**Finding the share of Te replaced by S that gives FeTe2 (Pnnm) its wanted lattice parameter c**

This search targets a lattice parameter c of 3.487 Å, within 0.020 Å, for FeTe2 (Pnnm). The variable is the share of Te replaced by S, and PBEsol calculations in VASP supply each value. Runs are available at 0, 25, 50, 75 and 100 % and at no other settings.

Starting at 25 %, we find 3.731 Å. We need a second point to find the direction, as the result is too high. At 0 %, the calculation yields 3.834 Å.

From the last two runs, a linear estimate gives about 84 %. The nearest setting we can use is 75 %, which yields 3.484 Å. With this result inside the tolerance, the search concludes.